## Finding a chosen mean nearest-neighbour distance among crystals of space group Cm

Target: a mean nearest-neighbour distance of 2.6016 Å, within 0.0400 Å, for one of 11 crystals of space group Cm. Calculations are done one at a time with SevenNet-0+D3(BJ) in SevenNet. For each candidate the table gives the mean atomic mass, which is known beforehand.

| candidate | mean atomic mass (u) |
|---|---|
| TaBi2SbO8 | 70.72 |
| Al2GaAs2P | 50.75 |
| GaIn4Sb3As2 | 104.41 |
| TaIn2SbO8 | 55.03 |
| Ga5InTe6 | 102.42 |
| BiSb3Te6 | 133.99 |
| Bi4TeSe5 | 135.84 |
| MgZrTa2O8 | 50.45 |
| GaIn3TeSe3 | 97.34 |
| Al3Tl3TeSe5 | 101.38 |
| GaAlSb2 | 85.06 |

Choice of candidate uses a trend from earlier results: among crystals of space group Cm, those with a higher mean atomic mass mostly have a larger mean nearest-neighbour distance. Beginning with TaBi2SbO8 gives 2.0242 Å. To bring the value up, BiSb3Te6 is chosen (mean atomic mass 133.99 u, higher). Result: 3.0326 Å. A straight line through the last two results puts the target at a mean atomic mass of about 106.95 u. Nearest among those left is GaIn4Sb3As2 (104.41 u), which gives 2.6591 Å. On a linear estimate, the required mean atomic mass is about 99.86 u. The nearest remaining crystal, Al3Tl3TeSe5 with 101.38 u, gives 2.4922 Å. The result lies below the target. The next candidate therefore has a higher mean atomic mass: Ga5InTe6, at 102.42 u, which gives 2.5788 Å. This is the crystal that was looked for, so the search stops here.